The goal is to find, among 10 crystals of three elements, one with a density of 8.8 g/cm³ ± 0.3 g/cm³. Each candidate is calculated with PET-OMat-S in UPET 0.3.1. The mean atomic mass of each candidate is already known:

```
candidate         structure  mean atomic mass (u)
Li2GaRh               F-43m                    47
CaMo6S8                 R-3                    58
NiCu6Pt               Fm-3m                    79
Al3Cu2Ag             P4/mmm                    53
Mn2Ni5Pt               Cmmm                    75
Mn3PtF8               P-42m                    43
Rb3NaH4                Pmmm                    35
InAlN2                P-3m1                    42
GaB3P4                 Amm2                    28
BaSnO3     cubic perovskite                    61
```

In earlier results for crystals of three elements, the density is mostly higher where the mean atomic mass is higher. The search relies on this within these crystals. The search begins with InAlN2, whose density is 5.4 g/cm³. The result is below the target. We move to a higher mean atomic mass and try Mn2Ni5Pt (75 u), which gives 10.4 g/cm³. A straight line through the last two results puts the target at a mean atomic mass of about 64 u. Of the remaining candidates, BaSnO3 comes nearest (61 u) and gives 6.9 g/cm³. No untried candidate has a mean atomic mass between 61 u and 75 u, which is where the results and the search rule place the wanted crystal. The search therefore stops after three runs. Of all results, the one for Mn2Ni5Pt came closest, at 10.4 g/cm³.